Which of these 14 crystals of space group R-3m has a longitudinal speed of sound of 6.91 km/s, within 0.20 km/s? To find out, I calculate the longitudinal speed of sound for one candidate at a time with PET-OMat-S in UPET. We already have the mean nearest-neighbour distance of each candidate from earlier calculations. I have listed them here:

```
candidate	mean nearest-neighbour distance (Å)
Ni2PtRu	2.575
TiNbAl2Ru4	2.638
Co3RuSi8	2.319
Al3Co2Ni2	2.464
Li2TaCo3O8	1.933
CrMoC2	2.099
FeCo2Ni	2.493
HgSnSe2	2.961
TiTa2C2	2.171
YAlN2	2.216
TiCr4C5	2.046
SrSnSe2	3.098
AlPt	2.636
ScAl2GaN4	2.097
```

What helps here is that, for crystals of space group R-3m, earlier results show a larger mean nearest-neighbour distance mostly going with a lower longitudinal speed of sound. I picked candidates on that basis.

The first candidate was AlPt, with a longitudinal speed of sound of 4.17 km/s. That is too low, so the next candidate has a smaller mean nearest-neighbour distance: CrMoC2, with 2.099 Å. It gave 7.59 km/s. The linear estimate from the last two results is a mean nearest-neighbour distance of about 2.206 Å. The remaining candidate nearest to that is YAlN2, at 2.216 Å, and it gave 7.41 km/s. A linear estimate from the last two results points to a mean nearest-neighbour distance of about 2.541 Å. I took Ni2PtRu, the nearest of those left with 2.575 Å, and got 5.26 km/s. From the two latest results, a straight line suggests a mean nearest-neighbour distance of roughly 2.299 Å. Among the remaining candidates, Co3RuSi8 is closest with 2.319 Å. Its result was 6.79 km/s. That matches the target of 6.91 km/s within the tolerance, so this is the crystal I was looking for. It took five runs to find it.